Among 9 crystals of the CsCl type we look for a crystal whose elastic constant C12 is 59 GPa to within 3 GPa. Each candidate is calculated separately with PBEsol, using VASP.

The mean nearest-neighbour distance of each candidate is known from earlier calculations and is listed below.

```
candidate,mean nearest-neighbour distance (Å)
VMn,2.46
ZnAg,2.70
ScRu,2.74
ZrCu,2.79
YRh,2.93
LuZn,2.97
CsH,3.23
ZnCu,2.52
CoMo,2.56
```

For crystals of the CsCl type, earlier results suggest that a larger mean nearest-neighbour distance usually comes with a lower elastic constant C12, so the choice follows that trend. The search begins with ZnAg, and the result is 112 GPa. The result is above the target. The next candidate should have a larger mean nearest-neighbour distance, and YRh (mean nearest-neighbour distance 2.93 Å) gives 100 GPa. The last value is too high. Choosing a larger mean nearest-neighbour distance leads to LuZn, with a mean nearest-neighbour distance of 2.97 Å, which gives 58 GPa. Since this value is within the tolerance of the target, the crystal is the one sought, found after three runs.